Among 10 crystals that contain aluminium, which reaches a minimum direct gap of 2.15 eV to within 0.20 eV? Calculations with GPAW at the PBE0@PBE level, one crystal at a time, decide it. All crystal structures had been relaxed with PBE+D3(BJ) before these calculations.

Listed below is the mean atomic mass of each candidate, already known:

```
candidate	structure	mean atomic mass (u)
AlGa2In3Se3S3	Cm	70
AlOF	Pmmn	21
Al3Se2S	Cm	45
Al2GaB3N6	Cm	20
AlB3N4	Pmm2	14
Al4Se3S	P3m1	47
Al2SeS	P-6m2	41
AlH3O3	P2_1/c	11
Al2TeSe	R3m	65
AlBAsN	P-6m2	32
```

Earlier results show that, for crystals that contain aluminium, the minimum direct gap is mostly smaller when the mean atomic mass is higher. This guides which candidate comes next.

The first candidate is Al4Se3S, with a minimum direct gap of 3.76 eV. Since the value is too high, we pick Al2TeSe with its higher mean atomic mass (65 u) and obtain 2.59 eV. Too high. Next is AlGa2In3Se3S3, with the higher mean atomic mass of 70 u, giving 2.25 eV. The result is within tolerance, so this is the crystal sought, and the search ends after three runs.